Matching of a target minimum direct gap within a set of crystals of three elements

A minimum direct gap of 2.890 eV, within 0.200 eV, is sought among 11 crystals of three elements. For this purpose, the candidates are calculated individually with VASP at the LAK level. The crystal structures were relaxed beforehand with PBEsol. The following table gives the known mean atomic mass of each candidate.

| candidate | structure | mean atomic mass (u) |
|---|---|---|
| MgPt3O6 | Cmmm | 70.6 |
| YAlO3 | Pnma | 32.8 |
| HfSi2N4 | P2_1/m | 41.5 |
| Cs3As2Cl9 | P-3m1 | 62.0 |
| GaIn7N8 | P3m1 | 61.6 |
| Cd2SeS | P3m1 | 84.0 |
| ScGaO3 | C2/m | 32.5 |
| Y2SO2 | P-3m1 | 48.4 |
| Zr2Pb3Se7 | I4/mmm | 113.1 |
| InAlN2 | P3m1 | 42.5 |
| TiCdP2 | R3m | 55.6 |

For crystals of three elements, a higher mean atomic mass has been found in earlier results to go mostly with a smaller minimum direct gap, and the selection was guided accordingly. A first calculation is performed for YAlO3 and yields a minimum direct gap of 6.566 eV. A crystal with a higher mean atomic mass is required because the result lies above the target. Cd2SeS, with a mean atomic mass of 84.0 u, is calculated next and gives 1.616 eV. A straight line through the last two results places the target at a mean atomic mass of about 70.8 u. Of the remaining candidates, MgPt3O6 (70.6 u) comes closest and gives 0.593 eV. For MgPt3O6, the deviation from the target increased rather than decreased, indicating that the mean atomic mass does not fully account for the result. The search proceeds nonetheless. As the value falls short of the target, a candidate with a lower mean atomic mass is chosen, namely InAlN2 (42.5 u), which yields 1.319 eV. Since the value is too low, the search moves to a lower mean atomic mass. For HfSi2N4, with 41.5 u, 2.936 eV is obtained. As this value lies within the tolerance of the target, the search among the crystals was concluded with this candidate.